### A target formation energy among crystals that contain bismuth

The runs below search 16 crystals that contain bismuth for one with a formation energy of -2.6542 eV/atom, within 0.1000 eV/atom. Candidates are taken in turn, and each is calculated with PBEsol in VASP.

The known mean atomic masses of the candidates are given in the table that follows.

| candidate | mean atomic mass (u) |
|---|---|
| ScAl2BiN4 (R-3m) | 45.49 |
| Bi2I2NCl (P-4m2) | 120.20 |
| Ga2BiAs (P-4m2) | 105.84 |
| NiCu4AgBi2 (Pm) | 104.84 |
| ZnPd2Bi (Heusler) | 121.80 |
| BiSI (Pnma) | 122.65 |
| InCuSnBi (P3m1) | 126.51 |
| Cs3Bi2Br9 (P-3m1) | 109.70 |
| Cs3BiBr6 (Fm-3m) | 108.71 |
| GaBi (CsCl type) | 139.35 |
| Sr2TaBiO6 (R-3) | 66.12 |
| LiBiBr6 (R-3) | 86.92 |
| Cs2AgBiSb2 (P-4m2) | 137.70 |
| Cs2BiSbO4 (P1) | 82.57 |
| K2NbBiO6 (Pmm2) | 47.61 |
| LaAl2BiO6 (P4/nbm) | 49.78 |

Among crystals that contain bismuth, earlier results indicate that a higher mean atomic mass mostly goes with a higher formation energy, so the search was steered by the mean atomic mass of each candidate. The first candidate is Cs3Bi2Br9, which gives -1.3927 eV/atom. Being above the target, this calls for a lower mean atomic mass. The next candidate is therefore Sr2TaBiO6, whose mean atomic mass of 66.12 u leads to -2.6344 eV/atom. This crystal is therefore the one the search was looking for, found after two runs.